### Finding a crystal with a given ionisation energy among films with (001) faces

This search looks among 10 films with (001) faces for an ionisation energy of 1.919 eV within 0.200 eV. Candidates are taken one by one, and each is calculated with revPBE in GPAW 26.7.0. The atomic positions and cell shapes had already been relaxed with PBEsol, not with the method used for these calculations. Earlier calculations provide the band gap of all candidates, listed here.

```
candidate      crystal structure                     film  band gap (eV)
AlN(001)                       –  10 Å, Al at the surface          3.313
Ba2SnO4(001)              I4/mmm                   19.9 Å          2.468
Mg2Cd3O5(001)                  –  12 Å, Mg at the surface          0.620
ZrO2(001)                 P2_1/c                    5.2 Å          4.050
Sc2Al3N5(001)                  –  10 Å, Sc at the surface          0.474
Si(001)                     C2/m         14.1 Å, H-capped          0.812
Al3In2N5(001)                  –  10 Å, In at the surface          0.282
ZrSO(001)                  P2_13                   11.4 Å          1.994
Cd2As3I(001)                C2/c                    7.8 Å          0.383
SiGeN2O(001)                P2_1                   19.3 Å          2.864
```

Earlier results for films with (001) faces show that those with a larger band gap mostly have a higher ionisation energy, and we use this to guide the choice.

1. The first candidate is Ba2SnO4(001), and its ionisation energy comes out as 3.586 eV.
2. Because the last result is too high, the next choice is Si(001), a crystal with a smaller band gap (0.812 eV). It gives 4.733 eV.
3. This goes against the rule: Si(001) is further from the target, not closer. The band gap evidently does not decide everything, and the search goes on. Because the last result is too high, the next choice is Al3In2N5(001), a crystal with a smaller band gap (0.282 eV). It gives 1.878 eV.

This crystal therefore meets the target of 1.919 eV, and the search is complete.